Among crystals that contain sulfur, one crystal with the wanted minimum direct gap

The task is to find, among 13 crystals that contain sulfur, one whose minimum direct gap equals 1.34 eV to within 0.10 eV. Candidates are calculated one after another with PBE, using GPAW.

Earlier calculations provide the formation energy of each candidate, as listed below.

```
candidate	structure	formation energy (eV/atom)
MgSO4	Cmcm	-1.90
Pb3TeSeS	Cm	-0.47
SrCuBiS3	Cmcm	-0.91
SiSnS4	Fmm2	-0.42
Cd2SeS	R3m	-0.64
CdSnSeS	R3m	-0.45
Rb2Pd3S4	Fddd	-0.74
SnS2	Fd-3m	-0.39
Hf2Si2SO7	Cm	-2.71
Cd2Pb2Se3S	Pm	-0.51
MgPb4Se2S3	Cm	-0.68
Ga2HgS4	I-4	-0.56
MgCdS2	R3m	-1.04
```

In crystals that contain sulfur, as earlier calculations show, a higher formation energy mostly coincides with a smaller minimum direct gap. The search takes this tendency as its guide.

The first calculation, for MgSO4, yields 5.60 eV.

The result exceeds the target, and the search turns to a higher formation energy. The choice is SnS2, at -0.39 eV/atom, which yields 1.27 eV.

This crystal fulfils the requirement, and no further candidates need to be examined.